**Selection from films with (110) faces by ionisation energy**

Among 10 films with (110) faces, a crystal with an ionisation energy of 7.33 eV, within 0.20 eV, was sought. The ionisation energy was calculated for one candidate at a time with PBE in CP2K. All crystal structures were relaxed beforehand with LDA. The band gap of each candidate, taken from earlier calculations, is listed below.

```
candidate	crystal structure	film	band gap (eV)
AgGaS2(110)	I-42d	5.9 Å	1.736
LuScAl2N4(110)	–	8 Å, Lu at the surface	0.664
YScAl2N4(110)	–	8 Å, Y at the surface	0.299
TiO2(110)	P4_2/mnm	12.9 Å	2.127
In2SbAs(110)	–	9 Å, As at the surface	0.706
ZrO2(110)	I4_1/amd	5.6 Å	4.093
In2SbP(110)	–	9 Å, P at the surface	0.577
ZnSe(110)	zinc blende	11.8 Å	1.882
IrSbS(110)	Pmn2_1	12.1 Å	0.371
CdO(110)	–	14 Å, Cd at the surface	0.329
```

Earlier results for films with (110) faces show that those with a larger band gap mostly have a higher ionisation energy. This trend guided the choice of candidates.

The search starts with In2SbP(110), which gives 4.86 eV. The result is too low. The next candidate, TiO2(110), has a larger band gap (2.127 eV) and gives 7.35 eV. This crystal is the one sought, and the search ends after two runs.